### SiGeO4 (P6_3): adjusting the pressure to match a given lattice parameter a

Here is a search problem. For SiGeO4 (P6_3), at which pressure does the lattice parameter a come to 4.692 Å within 0.020 Å? The runs use r2SCAN in VASP. Keep in mind that results can be obtained for 0, 3, 6, 9 and 12 GPa only, so those are the settings we can check.

At 0 GPa, the first calculation gives 5.067 Å. So far the result is too high. Here it helps that pressure usually shortens the lattice parameters. Following that, we move to 3 GPa, which gives 4.917 Å. Since the last change went the right way but not far enough, the next setting is 9 GPa. It gives 4.742 Å. A linear estimate from the last two runs puts the target at roughly 10.7 GPa. The nearest setting we can use is 12 GPa, which gives 4.684 Å. That is within the tolerance of the target, so no further runs are needed.